Selecting from crystals of space group I4/mmm by maximum zone-centre phonon frequency without LO shift

Using UPET 0.3.1 with PET-OMAD-S, candidates from 13 crystals of space group I4/mmm are calculated one by one until one has a maximum zone-centre phonon frequency without LO shift of 165.1 cm⁻¹ within 20.0 cm⁻¹. The mean nearest-neighbour distance of each candidate is known from earlier calculations, as listed below.

| candidate | mean nearest-neighbour distance (Å) |
|---|---|
| SrC2 | 1.754 |
| SrCd2Ge2 | 2.804 |
| HfTa3C4 | 2.229 |
| TaPd2 | 2.722 |
| Ti2MoN3 | 2.091 |
| Nb2S5 | 2.320 |
| Ga4Ag3 | 2.850 |
| LaRu2P2 | 2.495 |
| Zr2Cd | 3.032 |
| ZrTa2Nb2N5 | 2.181 |
| Sc3GaN4 | 2.188 |
| Nb8In | 2.805 |
| W3Ge4 | 2.645 |

The choice is guided by earlier results for crystals of space group I4/mmm: where the mean nearest-neighbour distance is larger, the maximum zone-centre phonon frequency without LO shift is mostly lower. First up: SrCd2Ge2, with a maximum zone-centre phonon frequency without LO shift of 216.3 cm⁻¹. Above target, so the search moves to a larger mean nearest-neighbour distance: Ga4Ag3 at 2.850 Å gives 158.7 cm⁻¹. With a result matching 165.1 cm⁻¹, this crystal is the one looked for. It took two runs.